# Searching crystals that contain tungsten for a target formation energy

Which of 13 crystals that contain tungsten has a formation energy of -0.4797 eV/atom, within 0.0300 eV/atom? We calculate the formation energy for one candidate at a time, using PET-OMAD-S in UPET.

The following table gives the volume per atom of every candidate, taken from earlier calculations.

| candidate | volume per atom (Å³) |
|---|---|
| ReW3 (P2/m) | 15.428 |
| HfWSiC (Pmmm) | 14.059 |
| WN (wurtzite) | 11.493 |
| TaW3N4 (Amm2) | 10.248 |
| TaWCN (Cm) | 10.516 |
| Ti3WSi4 (Pm) | 14.241 |
| Ta2WMo2 (Fmmm) | 16.271 |
| TaWMo (Fmm2) | 16.142 |
| HfTi2WSi4 (Pm) | 14.860 |
| VW2Si3 (Cm) | 13.833 |
| WMo2 (P-3m1) | 15.465 |
| Ta3WC4 (Pmmm) | 10.772 |
| ZrW3N4 (Pm-3m) | 10.381 |

Earlier results for crystals that contain tungsten show a trend. Those with a larger volume per atom mostly have a higher formation energy. I used this to choose the next candidate. For WMo2, the first candidate, we get -0.0028 eV/atom. Since the result is too high, we look for a smaller volume per atom. WN has 11.493 Å³. Its result is -0.2463 eV/atom. This is too high. So we pick a crystal with a smaller volume per atom: TaW3N4, with 10.248 Å³. It gives -0.5731 eV/atom. Fitting a straight line to the last two results, we expect the target at a volume per atom of about 10.604 Å³. The best match left is TaWCN, with 10.516 Å³. This gives -0.7019 eV/atom. With TaWCN, we got further from the target. This does not fit the rule of thumb. The volume per atom is only part of the story. The search continues. Since the result is too low, we look for a larger volume per atom. Ta3WC4 has 10.772 Å³. Its result is -0.4613 eV/atom. It meets the target within the tolerance. The search needed five runs to find this crystal.